Dependence of the strain normal to the plane of TiTa2Co8Ir (Cm) on biaxial strain in the (001) plane

The aim was to find the biaxial strain in the (001) plane for which the strain normal to the plane of TiTa2Co8Ir (Cm) equals −1.071 % within 0.100 %. All runs used PBE in VASP. Calculations are available only at the following settings: -2, -1, +1 and +2 %.

We began at +1 %, which yields −0.543 %.

Because a crystal that is stretched in a plane usually gets thinner across it, a value that is too high indicates on which side the target lies. The next run was therefore made at +2 % and yielded −1.095 %. This lies within the tolerance of the target value, and the search therefore stops here.